We want the density of Ba2TiSnO6 (P4/mmm) to come to 6.408 g/cm³, give or take 0.010 g/cm³, by changing the biaxial strain in the (100) plane. Each run is a calculation with PET-OMat-S in UPET. Only the following settings are available for runs: -0.8, 0, +0.8 and +1.6 %.

The first run, at −0.8 %, gives 6.478 g/cm³.

Here stretching a crystal usually lowers its density. With the value so far too high, that places the next run at 0 %, and the result there is 6.411 g/cm³. This result is close enough to the target of 6.408 g/cm³, and we stop here after two runs.